At which biaxial strain in the (10-10) plane does the mean nearest-neighbour distance of Mg2TiGeO6 (R3) reach 1.889 Å, within 0.001 Å? Calculations with rigid-ion Morse in LAMMPS answer this. Calculations are available only at -2.4, -1.6, -0.8 and 0 %.

At −0.8 %, the first run gives 1.896 Å. So far the result is too high, and stretching a crystal usually moves its atoms apart. The search therefore continues with −2.4 %, giving 1.882 Å. By a straight line through the last two points the target lies at about −1.60 %. The run at −1.6 %, nearest to it, gives 1.889 Å. That lies close enough to the target of 1.889 Å, and the search stops here.